# Exercise: tuning the density of GeSnTe2 (C2/m) through the biaxial strain in the (100) plane

Problem: at which biaxial strain in the (100) plane does the density of GeSnTe2 (C2/m) reach 6.250 g/cm³, within 0.010 g/cm³? We answer this with calculations using r2SCAN in the unnamed code. Runs are possible only at the settings -1.5, -0.75, 0, +0.75 and +1.5 %.

At −1.5 %, the calculation gives 6.354 g/cm³. We have a value that is too high. It is known that stretching a crystal usually lowers its density. That points the search toward 0 %. With 0 % we obtain 6.244 g/cm³. The value matches the target within the tolerance. The search is complete after two runs.